The task is to find the thickness of a film with (110) faces at which Li4HN (I4_1/a) has a minimum direct gap of 1.876 eV, allowing a deviation of 0.020 eV. To do so, we perform calculations with PBEsol in the unnamed code. Only the settings 3.4, 5.1, 6.8 and 8.5 Å are available for the calculations.

We begin at 5.1 Å and obtain 1.634 eV. We are below the target, and from one result we cannot yet tell the direction. We therefore calculate at 8.5 Å as well, with the result 1.939 eV. The target lies between the results at 5.1 Å and 8.5 Å, so we next try 6.8 Å, which lies between them. It gives 1.877 eV. This lies within the tolerance, and we stop the search at this point.

To close this part, the runs are shown once more in a single table, in the order in which they were done.

| thickness (Å) | minimum direct gap (eV) |
|---|---|
| 5.1 | 1.634 |
| 8.5 | 1.939 |
| 6.8 | 1.877 |